Crystals of space group Amm2 that contain nickel selected by density

This section identifies which of 15 crystals of space group Amm2 that contain nickel has a density of 7.1 g/cm³, within 0.3 g/cm³. The density is calculated for one candidate at a time with PET-OMat-S in UPET. The following table gives the known mean atomic mass of every candidate.

```
candidate	mean atomic mass (u)
Ni2Pd4Ge3	84.6
NiAgPdSn	97.9
Fe2CoNi8Pt	69.6
YNiC2	42.9
Co2Ni2PdPt3	115.9
Zr2HfAl3Ni3	68.7
Al4CoNiPt2	77.0
Co3Ni3W2	90.1
MnFeNi5Pt	74.9
Ti2TaNiPd2Ge3	85.1
ZrHf2Al3Ni3	78.4
Ni2Pt4SiGe2	119.0
Ti2TaNi3Ge3	74.5
Fe3NiSi2	47.1
Y4Mg2Ni2CuAg	69.3
```

In earlier work on crystals of space group Amm2 that contain nickel, crystals with a higher mean atomic mass were mostly found to have a higher density. The search uses this tendency to select candidates.

The initial calculation, for Fe2CoNi8Pt, yields 10.1 g/cm³. As the result exceeds the target, the next candidate has a lower mean atomic mass. This is Fe3NiSi2, at 47.1 u, which gives 7.1 g/cm³. This crystal is therefore the one sought, and the search ends.